Among 9 crystals that contain palladium, one is sought whose maximum atomic spin moment equals 3.788 μB to within 0.100 μB. Candidates are calculated in turn with PBEsol, using FLEUR MaX-R8.1. All structures used here were first relaxed with PBE. Listed below is the density of states near the Fermi level of each candidate, as found in earlier calculations.

| candidate | DOS within 0.2 eV of the Fermi level (states/eV per atom) |
|---|---|
| MnFePd5Pt (Pmmm) | 0.8 |
| MnFe4Ni3Pd2 (P4mm) | 0.8 |
| Fe3CoNiPd (P4mm) | 1.1 |
| Fe2CoPd (P2/m) | 1.0 |
| MnPd4 (I4/mmm) | 1.2 |
| Ni5Pd3 (I4/mmm) | 1.7 |
| Fe2PdIr (P4/mmm) | 1.1 |
| PdRuGe (P4/nmm) | 1.3 |
| Co3Pd (P-6m2) | 1.0 |

Earlier results for crystals that contain palladium show that those with a higher density of states near the Fermi level mostly have a smaller maximum atomic spin moment. This guides the choice of candidates.

The first calculation concerns Fe3CoNiPd, and the result is 2.929 μB. As the result falls short of the target, the next candidate should have a lower density of states near the Fermi level. Co3Pd, with 1.0 states/eV per atom, gives 1.823 μB. The calculation for Co3Pd does not follow the rule of thumb, as the result moves away from the target. Other factors besides the density of states near the Fermi level are evidently involved, and further candidates are considered. A lower density of states near the Fermi level is called for, as the last value was too low. For MnFePd5Pt, with a density of states near the Fermi level of 0.8 states/eV per atom, the calculation gives 3.828 μB. Its value lies within the tolerance, and this crystal is accordingly the one that was sought. The search required three runs.